Which share of Ta replaced by Ti gives TaC (rock salt) a volume per atom of 11.211 Å³, within 0.050 Å³? Runs with PBE in GPAW settle it. The available settings are 0, 25, 50, 75 and 100 %, and no others.

The run at 25 % comes first and returns 11.000 Å³. Since one run cannot tell which way raises the value, the next run is at 50 %, giving 10.755 Å³. A straight line through the last two results points to roughly 3 %. We take 0 %, the nearest setting available, and get 11.230 Å³. The result is close enough to 11.211 Å³, and the search ends here.